For GeSnF8 (C2/m), we look for the strain along [010] under uniaxial stress that gives a mean nearest-neighbour distance of 1.862 Å within 0.001 Å. The mean nearest-neighbour distance is calculated with MACE-MPA-0+D3(BJ), using MACE. For this question, the set of allowed settings is fixed: -1, 0, +1 and +2 %.

The first run, at 0 %, gives 1.866 Å.

The next run uses -1 % and gives 1.863 Å. This choice follows from two facts: the value so far is too high, and stretching a crystal usually moves its atoms apart.

The value is close enough to the target of 1.862 Å, so no further run is needed.